## Tuning the minimum direct gap of ZnSiN2 (R3m) by biaxial strain in the (0001) plane

The question is at which biaxial strain in the (0001) plane the minimum direct gap of ZnSiN2 (R3m) comes to 0.627 eV to within 0.010 eV. It is answered by calculations with PBE+D3(BJ) in VASP 6.6.1. Only the settings -0.8, 0, +0.8 and +1.6 % are available for the calculations.

Starting at 0 %, the calculation yields 0.694 eV. The value exceeds the target, and one run does not show which way to go, so +1.6 % is tried next. It gives 0.548 eV. Drawing a straight line through the two latest results puts the target near +0.73 %, so the next run is at +0.8 %. It gives 0.623 eV. The result agrees with the target of 0.627 eV to within the tolerance, so the search is complete after three runs.